# Finding the biaxial strain in the (010) plane that gives HfTiGe2O8 (C2/m) a chosen mean nearest-neighbour distance

This search uses PBEsol in GPAW to find the biaxial strain in the (010) plane at which HfTiGe2O8 (C2/m) reaches a mean nearest-neighbour distance of 1.9107 Å within 0.0010 Å. Runs were not possible at arbitrary settings. We could use -2, -1, 0, +1 and +2 % and no others.

At −1 %, the starting point, the calculation yields 1.9205 Å. The result so far is too high. Since stretching a crystal usually moves its atoms apart, the next setting should lie on the side that corrects this, so we ran −2 %, which gave 1.9106 Å. This result meets the target within the tolerance, so we stopped the search at this point.